# Finding the biaxial strain in the (001) plane at which Ta2VC3 (Immm) reaches the wanted volume per atom

My goal was a volume per atom of 10.2 Å³ for Ta2VC3 (Immm), within 0.1 Å³, by adjusting the biaxial strain in the (001) plane. I did the calculations in VASP at the r2SCAN level. Runs are possible only at -2.4, -1.2, 0, +1.2 and +2.4 %.

I started at 0 % and got 10.5 Å³.

The last result was too high, and since stretching a crystal usually gives it more volume, -1.2 % was the sensible next setting. That run gave 10.4 Å³.

Following a straight line through the last two results, I expected the target near -3.6 %. So I tried -2.4 %, the nearest setting, and got 10.2 Å³.

Close enough to the target, so I stopped here.

Here is the full list of runs, in the order I ran them.

| strain (%) | volume per atom (Å³) |
|---|---|
| 0 | 10.5 |
| -1.2 | 10.4 |
| -2.4 | 10.2 |